The task is to find, among 12 crystals of space group Cmcm, a crystal with a longitudinal speed of sound of 2.512 km/s, within 0.200 km/s. The longitudinal speed of sound is computed for one candidate after another, using MACE-MPA-0 in MACE 0.3.16. Earlier calculations give the volume per atom of each candidate. The table below lists these values.

| candidate | volume per atom (Å³) |
|---|---|
| ThRh | 23.439 |
| Ba2SrO3 | 20.342 |
| CaSeO4 | 14.732 |
| Al2SnO5 | 11.284 |
| MgSeO4 | 12.819 |
| RbCaYTe3 | 39.590 |
| YSc2N3 | 12.719 |
| Li2AgBi | 21.709 |
| AlNiRu | 12.919 |
| BaSr2O3 | 18.966 |
| CoCu3 | 11.759 |
| GdYCuO4 | 12.881 |

Earlier results give us a guide for crystals of space group Cmcm. In them, the volume per atom and the longitudinal speed of sound mostly move in opposite directions. So a larger volume per atom points to a lower longitudinal speed of sound.

The search begins with CoCu3, which gives 4.876 km/s.

Too high. Next comes Li2AgBi, with a larger volume per atom of 21.709 Å³. It yields 2.783 km/s.

We draw a straight line through the last two results. It reaches the target near a volume per atom of 22.997 Å³. The closest candidate left is ThRh (23.439 Å³), which gives 3.609 km/s.

This is unexpected. The result for ThRh is further from the target, although its volume per atom pointed the other way. Other factors besides the volume per atom must matter. We carry on. We are above the target. We therefore move to a larger volume per atom. The candidate RbCaYTe3 has 39.590 Å³ and gives 2.418 km/s.

This lies within the tolerance. The search therefore stops at this crystal.